The question considered is which pressure brings the density of Ta2O5 (C2/c) to 8.957 g/cm³, with a tolerance of 0.030 g/cm³. It is answered by PBEsol calculations in the unnamed plane-wave code. Calculations are available only at the following settings: 0, 3, 6 and 9 GPa.

The first run, at 6 GPa, gives 9.183 g/cm³.

As pressure raises the density, and the value obtained so far was too high, the search continued with 3 GPa. The result was 8.977 g/cm³. The search therefore ends, having required two runs in total.